Find which of 9 crystals of space group P3m1 that contain sulfur has a density within 0.100 g/cm³ of 7.431 g/cm³. Each candidate is calculated in turn, using rev-vdW-DF2 in VASP.

For every candidate the mean atomic mass is known in advance:

| candidate | mean atomic mass (u) |
|---|---|
| GaIn2SeS3 | 67.8 |
| MoSnTe2S2 | 89.0 |
| ZrMoTe2SeS | 92.2 |
| Pt2SnSe3S3 | 93.6 |
| TiMoTe2S2 | 77.2 |
| ZrSn3Se4S4 | 74.3 |
| Re4TeSe5S2 | 111.0 |
| NbRe3Se3S5 | 87.4 |
| Ge5Se7S3 | 67.5 |

In earlier results for crystals of space group P3m1 that contain sulfur, the mean atomic mass and density mostly rise together, a higher mean atomic mass going with a higher density. This shapes the choice.

The calculation for MoSnTe2S2, taken first, gives 6.313 g/cm³.

Too low, so Pt2SnSe3S3 is tried next, with its higher mean atomic mass of 93.6 u. Result: 7.378 g/cm³.

This crystal therefore meets the requirement, which ends the search.